# Finding the biaxial strain in the (0001) plane that gives Ti5W3C4 (R3m) a chosen in-plane stress

At what biaxial strain in the (0001) plane is the in-plane stress of Ti5W3C4 (R3m) equal to 1.717 GPa, within 0.400 GPa? PET-MAD-S 1.6 calculations in UPET 0.3.1 give the answer. The available settings are -1, -0.5, +0.5 and +1 %, and no others can be run.

Starting at -0.5 % gives -1.840 GPa. The current value is too low. It is known that more stretching needs more tensile stress. This points to +1 %, and the run there gives 3.709 GPa. A linear estimate from the last two runs puts the target near +0.46 %. The closest setting, +0.5 %, gives 1.882 GPa. That result is close enough to 1.717 GPa. The search stops after three runs.

All runs described above are collected here in the order of execution.

```
strain (%)  in-plane stress (GPa)
-0.5                       -1.840
1                           3.709
0.5                         1.882
```